Which pressure gives TaNbP2 (Cm) a lattice parameter a of 11.83 Å, within 0.01 Å? Runs with PBE in GPAW settle it. Runs are possible only at the following settings: 0, 3, 6 and 12 GPa.

At 0 GPa the result is 11.90 Å. The current value is too high. It is known that pressure usually shortens the lattice parameters. This points to 3 GPa, and the run there gives 11.83 Å. Close enough to the target. Search finished after two runs.